Among 15 crystals of space group P3m1, we look for one with a mean nearest-neighbour distance of 1.9821 Å ± 0.0300 Å. Candidates are calculated one by one with PET-OMat-S in UPET. The candidates and their known mean atomic masses:

| candidate | mean atomic mass (u) |
|---|---|
| AlSbPN | 48.43 |
| In8Sb3As4N | 99.85 |
| Ga8P3N5 | 45.05 |
| Sc4InBN6 | 32.46 |
| TiWN | 81.90 |
| Ti2Ta3Sn2C3 | 91.20 |
| Al4InBN6 | 26.47 |
| AlB2AsP2 | 30.91 |
| Co7Cu3 | 60.32 |
| La5LuO9 | 67.57 |
| In3Bi2P | 132.23 |
| ZrHfTi2Re8 | 154.59 |
| MgZnGa2Ge2 | 62.40 |
| Co5Ir5Ru2 | 121.49 |
| GaIn2Sb2P | 95.64 |

In earlier results on crystals of space group P3m1, the mean nearest-neighbour distance was mostly larger for those with a higher mean atomic mass. This trend guides the choice.

The first candidate is In3Bi2P, with a mean nearest-neighbour distance of 2.7701 Å. The value is too high. Moving to a lower mean atomic mass, we take Sc4InBN6, whose mean atomic mass is 32.46 u, and obtain 1.9856 Å. This crystal is the one that was looked for, so the search ends after two runs.